Locating the pressure at which NaN3 (C2/m) reached the desired lattice parameter a

The question was at which pressure the lattice parameter a of NaN3 (C2/m) would reach 5.5773 Å, within 0.0300 Å. Calculations with PBEsol in VASP were used to answer it. Calculations could be performed at 0, 1.5, 3, 4.5 and 6 GPa, and at these settings alone.

At 0 GPa, the first calculation yielded 6.2418 Å. Because pressure usually shortens the lattice parameters, and the value up to this point was too high, 3 GPa was taken as the next setting. It yielded 5.7858 Å. A straight line through the last two runs reached the target at about 4.4 GPa. The nearest available setting was 4.5 GPa, which gave 5.6700 Å. A linear estimate from the last two runs placed the target near 5.7 GPa. The run was made at the nearest available setting, 6 GPa, and gave 5.5819 Å. It fell within the tolerance, so the search stopped at this point.